At which strain along [001] under uniaxial stress does the transverse strain of InAg9AuSn (P4mm) reach 0.4 %, within 0.1 %? Calculations with r2SCAN in VASP 6.6.1 answer this. The runs are limited to -2, -1, +1 and +2 %.

At -2 %, the first run yields 0.8 %.

The value so far is too high. We know that a crystal that is stretched in one direction usually shrinks across it. This points to -1 % as the next setting. It gives 0.4 %. That is within the tolerance. The search ends at -1 %, with 0.4 %, after two runs.